Which of the crystals of space group R3m has the wanted Debye temperature

Question: which of the 11 crystals of space group R3m reaches a Debye temperature of 540.5 K, within 20.0 K? It is answered by calculating one candidate at a time with PBEsol in the unnamed plane-wave code. Known mean nearest-neighbour distances of the candidates, from earlier calculations, are listed below.

```
candidate,mean nearest-neighbour distance (Å)
NbSiC2,1.954
Al4AsP3,2.377
WSiC2,1.926
BaSrTi2O6,2.056
SrTiO3,2.063
Ga2In5N7,2.061
Ga2In5Sb7,2.748
MoSiC2,1.923
VSiC2,1.900
B4AsP3,1.963
MgZnSe2,2.480
```

To choose the next candidate, use the trend seen earlier for crystals of space group R3m: those with a larger mean nearest-neighbour distance mostly have a lower Debye temperature.

First comes Al4AsP3. Its Debye temperature is 483.3 K. Below the target: a smaller mean nearest-neighbour distance is needed, and SrTiO3, at 2.063 Å, gives 535.5 K. The search therefore ends here, after two runs, with the crystal that reaches 540.5 K.